# Target minimum direct gap for AuBr (P4_2/ncm): search over the number of layers

For AuBr (P4_2/ncm), the number of layers is to be found at which the minimum direct gap comes to 3.24 eV, with a tolerance of 0.01 eV. The runs are done with PBE0@PBE in GPAW. The crystal structures had been relaxed with r2SCAN+D3(BJ) before these calculations. No settings other than 1, 2, 3 and 4 layers are accessible for the runs.

At 2 layers, a value of 3.38 eV is found in the first run.

The value is too high. Since the direction is not yet known, 4 layers is tried next, and 3.24 eV is obtained.

With this, the target of 3.24 eV is met within the tolerance, and the search is ended.